To find the biaxial strain in the (100) plane at which MgZnSi2O6 (Cm) has a volume per atom of 10.268 Å³ (within 0.007 Å³), calculations were run with PET-OMAD-S using UPET 0.3.1. The settings covered by the runs are 0, +0.5, +1 and +1.5 %. No other settings can be checked with this data.

The first setting tried is 0 %, and the result is 10.201 Å³.

Because stretching a crystal usually gives it more volume, a value that is too low tells us which side to search next. The next setting is +1 %, with a result of 10.247 Å³.

Drawing a straight line through the last two results puts the target near +1.46 %. The closest setting that can be used is +1.5 %, and it gives 10.281 Å³.

The results for +1 % and +1.5 % bracket the target of 10.268 Å³. These are neighbouring settings, and neither gives a result inside the tolerance. The best available is +1.5 %, which gives 10.281 Å³. Drawing a straight line between the two results, the target would be reached at about +1.31 %.